### Searching over the biaxial strain in the (110) plane for a chosen electronic permittivity of Mg3CdO4 (Pm-3m)

At what biaxial strain in the (110) plane does Mg3CdO4 (Pm-3m) get an electronic permittivity of 4.000, within 0.005? Calculations with PBEsol in Quantum ESPRESSO answer that. Runs were only possible at -1, 0, +1 and +2 %, so the answer is limited to those points.

Starting at 0 %, the result is 4.024. To see which way to go from a value that is too high, a second run at +1 % is needed. It gives 4.055.

Linearly, the last two runs point to about -0.8 %. I used -1 %, the nearest setting, and got 3.998. That matches 4.000 within tolerance, so the search is done.